At which biaxial strain in the (010) plane does the band gap of SiCO4 (P2_1) reach 9.331 eV, within 0.010 eV? This is determined by calculations with PBE0@PBE in GPAW. The crystal structures had been relaxed with r2SCAN before these calculations. No settings other than 0, +0.8, +1.6 and +2.4 % were considered in the calculations.

At 0 %, the first run yields 9.392 eV.

A value that was too high was obtained in the first run, which used one of the two extreme settings. The remaining candidates all lay on one side, and +0.8 % was taken next. The result was 9.330 eV.

The target 9.331 eV is thereby reached within the tolerance, and no further runs were made.